Which of 13 crystals of space group R3m that contain nitrogen has a Fermi velocity of 2.916 ×10⁵ m/s, within 0.100 ×10⁵ m/s? The Fermi velocity is calculated with r2SCAN in GPAW, one candidate at a time.

Table: mean nearest-neighbour distance for each candidate, taken from earlier calculations.

\begin{tabular}{lr}
\hline
candidate & mean nearest-neighbour distance (Å) \\
\hline
TiMoCN & 2.12 \\
HfNbCN & 2.24 \\
TiRuCN & 2.01 \\
HfVCN & 2.16 \\
NbVSiN & 2.20 \\
TiNbCN & 2.16 \\
TiWCN & 2.13 \\
TiVCN & 2.09 \\
ZrVCN & 2.16 \\
ZrHfCN & 2.30 \\
HfTiCN & 2.21 \\
TiTaCN & 2.16 \\
ZrTiCN & 2.21 \\
\hline
\end{tabular}

Guide for the search: in earlier results for crystals of space group R3m that contain nitrogen, a larger mean nearest-neighbour distance mostly came with a higher Fermi velocity.

We start with ZrTiCN and obtain 6.792 ×10⁵ m/s. Too high, so we move to a smaller mean nearest-neighbour distance. For TiVCN, with 2.09 Å, the result is 4.314 ×10⁵ m/s. From a straight line through the two latest results, the target lies at a mean nearest-neighbour distance of roughly 2.02 Å. We take TiRuCN, with 2.01 Å, and obtain 2.880 ×10⁵ m/s. The match is within the tolerance, so the search over crystals is complete.